The aim was an in-plane stress of -0.93 GPa for K3CO3F (R-3c), within 0.09 GPa, by adjusting the biaxial strain in the (10-10) plane. All runs were MACE-MPA-0 calculations in MACE. The calculations can only be run at -2, -1, +1 and +2 %.

To begin with I did a run at +1 % and got 0.42 GPa. Because more stretching needs more tensile stress, a value that is too high tells you which side of the range to search. I therefore went to -2 % and got -0.97 GPa. This meets the target of -0.93 GPa. The answer is therefore -2 %, with -0.97 GPa, found in two runs.